Locating a prescribed Fermi velocity within a set of crystals that contain carbon

The search covers 12 crystals that contain carbon. The target is a Fermi velocity of 2.36 ×10⁵ m/s with a tolerance of 0.20 ×10⁵ m/s, and each candidate is calculated singly with vdW-DF-C09 in SIESTA 5.4.2. The atomic positions and cell shapes had been optimised with PBEsol in advance. The following table gives the known mean atomic mass of each candidate.

```
candidate	structure	mean atomic mass (u)
TiVSiC	R3m	34.7
NbWC2	R-3m	75.2
VWC2	R-3m	64.7
HfTaC2	P4/mmm	95.9
MgPbSeC	R3m	80.6
TaC	rock salt	96.5
TaVSiC	R3m	68.0
TaWC2	R-3m	97.2
NbAlCN	P3m1	36.5
HfVSiC	R3m	67.4
HfNbC2	P4/mmm	73.9
ZrWC2	R-3m	74.8
```

Earlier work on crystals that contain carbon links the mean atomic mass to the Fermi velocity. Where the mean atomic mass is higher, the Fermi velocity is mostly higher as well. This guides the selection.

The calculation begins with NbWC2 and yields 7.04 ×10⁵ m/s. The result is above the target. Moving to a lower mean atomic mass leads to NbAlCN, whose mean atomic mass is 36.5 u. The calculation gives 2.34 ×10⁵ m/s. With this result the sought crystal is found. The search is complete.